Among 13 films that contain silicon, one with a density of states near the Fermi level of 0.58 states/eV per atom is wanted. Results within 0.02 states/eV per atom count as a match. The density of states near the Fermi level comes from r2SCAN calculations in the unnamed plane-wave code, done for one candidate after another.

Earlier calculations give the mean nearest-neighbour distance for every candidate. We collect them in the following table.

| candidate | crystal structure | film | mean nearest-neighbour distance (Å) |
|---|---|---|---|
| Mo2SiGe(100) | – | 10 Å, Mo at the surface | 2.50 |
| TiNiSi(001) | Pnma | 13.9 Å | 2.38 |
| Ti2NbSi3(100) | – | 11 Å, Nb at the surface | 2.63 |
| CoPtSi2(010) | Pmc2_1 | 5.9 Å | 2.26 |
| TiSi(010) | Pnma | 5.4 Å | 2.44 |
| Pt2SiGe(100) | Pmma | 7.5 Å | 2.45 |
| Co3Ni5Ir2Si20(11-20) | – | 9 Å, Ir at the surface | 2.30 |
| TiSiGe(110) | Fdd2 | 6.4 Å | 2.56 |
| Si13Sn2C5(11-20) | – | 8 Å, Sn at the surface | 2.02 |
| VMo4Si2Ge(101) | I4/mcm | 4.3 Å | 2.49 |
| Co2CuAuSi4(010) | – | 11 Å, Au at the surface | 2.30 |
| Al6Ni5Ru5Si4(110) | – | 10 Å, Si at the surface | 2.46 |
| BaSi(100) | Cmcm | 7.4 Å | 2.92 |

Among films that contain silicon, a larger mean nearest-neighbour distance mostly goes with a higher density of states near the Fermi level. This is known from earlier results. It helps us choose the next candidate.

The search begins with TiSi(010). Its density of states near the Fermi level is 0.48 states/eV per atom. The last result is below the target. So I looked for a larger mean nearest-neighbour distance. TiSiGe(110) has a mean nearest-neighbour distance of 2.56 Å and gives 0.58 states/eV per atom. The target of 0.58 states/eV per atom is met within the tolerance. The search over crystals took two runs.